Crystals with the rock-salt structure: selection by volume per atom

Which of 11 crystals with the rock-salt structure has a volume per atom of 11.3 Å³ within 0.9 Å³? Candidates calculated in turn with PBEsol+D3(BJ) using the unnamed plane-wave code. Listed below: candidates and mean atomic mass (known beforehand).

| candidate | mean atomic mass (u) |
|---|---|
| ScS | 38.5 |
| CdO | 64.2 |
| YSb | 105.3 |
| LaSb | 130.3 |
| NbC | 52.5 |
| PbSe | 143.1 |
| LaBi | 173.9 |
| GaN | 41.9 |
| PbTe | 167.4 |
| SnSe | 98.8 |
| VH | 26.0 |

Earlier results for crystals with the rock-salt structure show that a higher mean atomic mass mostly goes with a larger volume per atom. This guides the choice of candidates here.

1. PbTe first. Result 32.0 Å³.
2. Above target. The next candidate, NbC, has a lower mean atomic mass of 52.5 u and returns 10.8 Å³.

This crystal fits. No further candidates checked.